Ti2MoN3 (P-3m1): locating a target density as a function of pressure

A target density of 6.86 g/cm³ for Ti2MoN3 (P-3m1), within 0.01 g/cm³, is approached by varying the pressure, with each run computed using PBEsol in VASP. Only the settings 0, 1.5, 3 and 4.5 GPa were accessible to the calculations.

At 0 GPa, a value of 6.83 g/cm³ is obtained. 1.5 GPa was tried next, because the value so far was too low and pressure raises the density. It gave 6.86 g/cm³. This result is within the tolerance, so the search was concluded.